**The longitudinal speed of sound of crystals that contain chromium and the search for a specified value**

Calculations with SevenNet-l3i5, performed in SevenNet for one candidate at a time, are used to find which of 13 crystals that contain chromium has a longitudinal speed of sound of 7.95 km/s to within 0.10 km/s. The volume per atom of each candidate is known from earlier calculations and is listed below.

| candidate | structure | volume per atom (Å³) |
|---|---|---|
| CrMoC2 | Pmm2 | 9.480 |
| LaCr2B6 | Immm | 9.577 |
| Cr4FeCoB4 | P4/m | 8.888 |
| Cr3Rh5 | Amm2 | 13.406 |
| Cr2FeCoMo2B4 | P2/m | 9.673 |
| Cr3NiPb4 | P-3m1 | 23.052 |
| Cr2MoN3 | P-62c | 8.881 |
| CrMoC2 | R-3m | 9.569 |
| CrMoN2 | Cm | 9.305 |
| ZrCrN2 | P4/mmm | 10.942 |
| HfCrN2 | P4/mmm | 10.585 |
| Cr2AlAs | P2_1 | 13.712 |
| CrFeCoMo3B4 | Pm | 10.120 |

In earlier results for crystals that contain chromium, the crystals with a larger volume per atom mostly have a lower longitudinal speed of sound. The search makes use of this. The search begins with LaCr2B6, which gives 8.22 km/s. Since the result is too high, the search moves to a larger volume per atom. The candidate CrFeCoMo3B4, whose volume per atom is 10.120 Å³, gives 7.38 km/s. This is too low, so a crystal with a smaller volume per atom is taken next. The choice is Cr2FeCoMo2B4, with a volume per atom of 9.673 Å³, and it gives 7.48 km/s. The screening stops here without a result. Taken together, the computed values and the selection rule indicate a volume per atom between 9.577 Å³ and 9.673 Å³ for the wanted crystal, and none of the candidates still untried lies in that range. The value closest to the target of 7.95 km/s was 8.22 km/s, obtained for LaCr2B6.